Which pressure gives the wanted mean nearest-neighbour distance for LuPO4 (I4_1/amd)

Target: a mean nearest-neighbour distance of 1.651 Å for LuPO4 (I4_1/amd), within 0.001 Å. The setting to vary is the pressure. All runs use PBEsol in VASP 6.6.1. The search is limited to 0, 3, 6 and 12 GPa. Runs cannot be made at any other setting.

A first calculation at 0 GPa gives 1.665 Å. The value so far is too high. It is known that pressure usually brings the atoms closer together. The next setting is therefore 3 GPa. It gives 1.658 Å. The last two runs define a straight line. It meets the target near 6.0 GPa. The run is made at 6 GPa, the nearest setting, and gives 1.651 Å. This lies within the tolerance. The search took three runs.